### Tuning the density of Li6AsP (P-6m2) by biaxial strain in the (10-10) plane

The study seeks the biaxial strain in the (10-10) plane at which Li6AsP (P-6m2) has a density of 1.955 g/cm³, within 0.008 g/cm³. We run SCAN in VASP 6.6.1 to find it. Runs are available at 0, +1.5, +3 and +4.5 % and at no other setting.

A first calculation at +4.5 % gives 1.858 g/cm³. With the value too low, the study turns to the side that the physics favours, because stretching a crystal usually lowers its density. It runs +3 % and obtains 1.907 g/cm³. A straight line through the two latest points meets the target near +1.5 %. At +1.5 %, the closest available setting, we obtain 1.957 g/cm³. This is within the tolerance, so the search ends.